Finding the right biaxial strain in the (0001) plane for a target band gap of WTeSe (P-6m2)

We want to find the biaxial strain in the (0001) plane at which WTeSe (P-6m2) has a band gap of 0.502 eV, to within 0.020 eV. The calculations use vdW-DF-cx in SIESTA. Before these calculations, the crystal structures were relaxed with a different method, PBE+D3(BJ). In this set of calculations, runs are possible at 0, +1, +2 and +3 % and nowhere in between.

Starting at 0 %, we obtain 0.639 eV. We started at the edge of the range and landed too high. From here the search can only go one way, so we try +2 %. This gives 0.373 eV. The last two runs, joined by a straight line, point to roughly +1.0 %. We take +1 %, the nearest option, which gives 0.514 eV. So +1 % does it, with 0.514 eV. That took three runs.